### On the thickness of a film with (11-20) faces needed for a given band gap in MgZn3Te2S2 (P3m1)

To find the thickness of a film with (11-20) faces that brings the band gap of MgZn3Te2S2 (P3m1) to 1.7 eV within 0.1 eV, runs with PBE in Quantum ESPRESSO are made at several settings. Runs could be performed at 4.2, 6.3, 8.3 and 10.4 Å and at no other settings.

At 6.3 Å, the first run yields 2.1 eV. A second run at 10.4 Å is needed, because the value is too high and one run does not reveal which way to move. It gives 1.7 eV. The result falls within the tolerance, which concluded the search.